The target for CdAs2 (I4_122) is a volume per atom of 24.46 Å³, within 0.20 Å³. The setting to find is the share of As replaced by P, and PET-OMat-S+D3(BJ) calculations in UPET 0.3.1 are used for it. Only a fixed set of settings can be run here: 0, 25, 50, 75 and 100 %.

Run one is at 75 % and yields 22.59 Å³. That falls short of the target. A second run at 25 % should show the direction, and it gives 24.08 Å³. That was the right way, though not far enough. A run further on, at 0 %, gives 24.98 Å³. The search ends without a match. The target of 24.46 Å³ falls between the results for 0 % and 25 %, two neighbouring settings, and neither result is close enough. 25 % comes nearest with 24.08 Å³. Interpolating linearly puts the target at about 14 %.